We are given 11 crystals of three elements and need one with an elastic constant C12 of 47.84 GPa, to within 3.00 GPa. Candidates are calculated one by one using HSE06 in the unnamed plane-wave code. Earlier calculations give the following values of volume per atom for the candidates.

```
candidate	volume per atom (Å³)
Y3Zn2Ag (P4/mmm)	23.43
ZrNiGe (half-Heusler)	16.62
InNiSn (I4/mmm)	19.27
ScHfAl (P4/nmm)	22.23
In4CoPd (P4/mmm)	20.55
FeCo2Pb (Heusler)	14.41
NbAl5Ni4 (P4/mmm)	12.68
TiAlAg2 (P4/mmm)	16.81
V2FeMo (Heusler)	12.71
Y3Zn2Cu (P4/mmm)	22.52
SrPbO3 (cubic perovskite)	14.96
```

For crystals of three elements, a larger volume per atom mostly goes with a lower elastic constant C12, as earlier results show. We use this to choose.

To start, we take SrPbO3, which gives 70.50 GPa. To bring the value down, InNiSn is calculated (volume per atom 19.27 Å³, larger): 62.34 GPa. Too high, then. Next is In4CoPd, whose volume per atom of 20.55 Å³ is larger, and it yields 68.97 GPa. Here the rule of thumb fails: In4CoPd lies further from the target, so more than volume per atom matters. The search proceeds. To bring the result down, the search picks a crystal with a larger volume per atom: Y3Zn2Ag (23.43 Å³). It gives 48.46 GPa. With this crystal the search ends after four runs.